We calculate the density of NbC (rock salt) with PBEsol in the unnamed code at several values of the strain along [110] under uniaxial stress, and stop when it reaches 7.953 g/cm³ within 0.007 g/cm³. We restrict the search to -1.2, 0, +1.2 and +2.4 %, since the setup allows runs at these settings only.

We begin with a run at 0 %, which gives 7.909 g/cm³. The last run leaves the value too low. It is known that stretching a crystal usually lowers its density. Accordingly, the next run takes -1.2 %, giving 7.957 g/cm³.

That meets the tolerance, and the search for 7.953 g/cm³ ends here. If we interpolate between the runs, exactly 7.953 g/cm³ falls at about -1.10 %.